We want to find, among 14 crystals of the NiAs type, a crystal whose lattice parameter a is 3.458 Å, allowing 0.050 Å. The lattice parameter a is calculated for one candidate after another with LDA in CP2K 2026.2.

The following table shows the mean atomic mass, which is known for every candidate.

\begin{tabular}{lr}
\hline
candidate & mean atomic mass (u) \\
\hline
MgS & 28.18 \\
MoP & 63.46 \\
MoAs & 85.44 \\
CdS & 72.23 \\
CoSb & 90.35 \\
NiGe & 65.66 \\
NiS & 45.38 \\
CoBi & 133.96 \\
MoN & 54.98 \\
BN & 12.41 \\
CrP & 41.48 \\
CoAs & 66.93 \\
VP & 40.96 \\
MoSb & 108.86 \\
\hline
\end{tabular}

We are guided by earlier results for crystals of the NiAs type, in which those with a higher mean atomic mass mostly show a larger lattice parameter a.

Our first choice is NiS. The result is 3.388 Å. That is too low, so we turn to a crystal with a higher mean atomic mass: MoN, whose mean atomic mass is 54.98 u. It gives 2.820 Å. The result for MoN moved away from the target, against the rule of thumb, so the mean atomic mass is not all that counts. We continue with the search. Since the value is too low, we pick a candidate with a higher mean atomic mass. That is CoSb, at 90.35 u, which yields 3.818 Å. Treating the last two results as lying on a straight line, we expect the target near a mean atomic mass of 77.59 u. We take CdS, whose mean atomic mass of 72.23 u is closest, and get 3.798 Å. That is too high, so we turn to a crystal with a lower mean atomic mass: MoP, whose mean atomic mass is 63.46 u. It gives 3.186 Å. The straight line through the two most recent results meets the target at a mean atomic mass near 67.36 u. So CoAs is next, at 66.93 u, and it gives 3.493 Å. With this crystal the target of 3.458 Å is met, and the search ends after six runs.